### Selection of a crystal with a required density of states near the Fermi level from crystals that contain molybdenum

Which of 9 crystals that contain molybdenum has a density of states near the Fermi level of 1.13 states/eV per atom, to within 0.03 states/eV per atom? Candidates are calculated one after another with BEEF-vdW in VASP 6.6.1. Relaxation of the crystal structures had been carried out beforehand with r2SCAN.

The following table lists the candidates together with their mean atomic mass, which is already known.

| candidate | structure | mean atomic mass (u) |
|---|---|---|
| TiNb2Mo3 | P4/mmm | 87 |
| CoMo2 | I4/mcm | 84 |
| Ta5W4Mo | P4/mmm | 174 |
| TaNb4Mo5 | P4/mmm | 103 |
| Ni4Mo | I4/m | 66 |
| HfNb2MoC4 | C2/m | 64 |
| TiMoC2 | R-3m | 42 |
| TiTa4Mo5 | P4/mmm | 125 |
| TaMoO4 | Cmmm | 57 |

Among crystals that contain molybdenum, earlier results indicate that a higher mean atomic mass mostly goes with a higher density of states near the Fermi level. The choice of candidates follows this trend. The search begins with Ni4Mo, for which the calculated density of states near the Fermi level is 1.03 states/eV per atom. Too low. The search turns to CoMo2, whose mean atomic mass of 84 u is higher, and finds 1.12 states/eV per atom. With this result inside the tolerance, the crystal sought has been found after two runs.